Which of 11 crystals that contain tin has a net spin moment per atom of 0.75 μB within 0.05 μB? The net spin moment per atom is calculated with r2SCAN in VASP, one candidate at a time. The calculations use structures previously relaxed with PBEsol. The table lists the density of states near the Fermi level of each candidate from previous calculations.

| candidate | structure | DOS within 0.2 eV of the Fermi level (states/eV per atom) |
|---|---|---|
| Mn6SiSnC2 | P4/mmm | 0.791 |
| V2SnPbH2 | Pmm2 | 0.525 |
| CoCu2Sn | P4mm | 0.525 |
| Mn3Ru3Sn2 | P4mm | 0.825 |
| VGeSn | Fdd2 | 0.277 |
| MnCo3Sn3Pb | R3 | 0.572 |
| Co3Sn2 | R-3m | 0.652 |
| Co3Sn2S2 | R-3m | 0.299 |
| Sr2IrSnO6 | P4/mmm | 0.219 |
| FeCo2Sn3 | Cmmm | 0.549 |
| BaFe2SnO6 | P4/mmm | 0.367 |

Previous results for crystals that contain tin link a higher density of states near the Fermi level mostly to a larger net spin moment per atom, and the choice is based on this.

The first candidate, Sr2IrSnO6, gives 0.10 μB. Since the result is too low, we turn to a higher density of states near the Fermi level and take V2SnPbH2 (0.525 states/eV per atom). It gives 0.58 μB. A linear estimate from the last two results places the target at a density of states near the Fermi level of about 0.633 states/eV per atom. The closest remaining candidate is Co3Sn2, at 0.652 states/eV per atom, which gives 0.81 μB. From the last two results, a straight line suggests a density of states near the Fermi level of about 0.619 states/eV per atom. MnCo3Sn3Pb, with 0.572 states/eV per atom, is nearest among the rest and gives 0.73 μB. This is the crystal sought, and the search ends.